**Searching crystals that contain fluorine for a wanted volume per atom**

Which of these 11 crystals that contain fluorine has a volume per atom of 23.98 Å³, within 0.40 Å³? We calculate the volume per atom for one candidate at a time, using PET-MAD-S 1.6+D3(BJ) in UPET 0.3.1. The table below lists the mean atomic mass of each candidate, which we already know.

| candidate | mean atomic mass (u) |
|---|---|
| CsRb2ScF6 (I4/m) | 46 |
| BaSnF4 (P4/nmm) | 55 |
| SrF2 (Pnma) | 42 |
| BaSrI2F2 (R-3m) | 86 |
| CaF2 (fluorite) | 26 |
| NaCdF3 (cubic perovskite) | 38 |
| BaCdCl2F2 (R-3m) | 60 |
| BaCuTeF (P4/nmm) | 87 |
| BaZnPF (P4/nmm) | 63 |
| AgBF4 (Cmcm) | 32 |
| SrSbSe2F (P4/nmm) | 77 |

For crystals that contain fluorine, a higher mean atomic mass mostly goes with a larger volume per atom, as earlier results show. That helps us decide which candidate to try.

For BaSnF4, the first one we try, the volume per atom is 16.79 Å³.

Since the result is too low, the next candidate should have a higher mean atomic mass. We take BaSrI2F2 (86 u) and get 31.05 Å³.

A straight line through the last two results puts the target at a mean atomic mass of about 71 u. Of the crystals left, SrSbSe2F comes nearest, with 77 u, and it gives 23.88 Å³.

So this is the crystal we were looking for, and the search stops here after three runs.